The question is at which share of F replaced by H the shear modulus of NaF (rock salt) reaches 24.7 GPa, within 0.5 GPa. It is answered by r2SCAN+D3(BJ) calculations in GPAW. No settings other than 0, 25, 50, 75 and 100 % are accessible for the runs.

The search is started at 75 %, where 26.0 GPa results. The result is too high, and the direction cannot be told from a single run. At 100 %, 23.5 GPa is then found. The search ends without a setting inside the tolerance. Of the two neighbouring settings 75 % and 100 %, whose results enclose the target of 24.7 GPa, the closer one is 100 %, at 23.5 GPa. Linear interpolation between them places 24.7 GPa at about 88 %.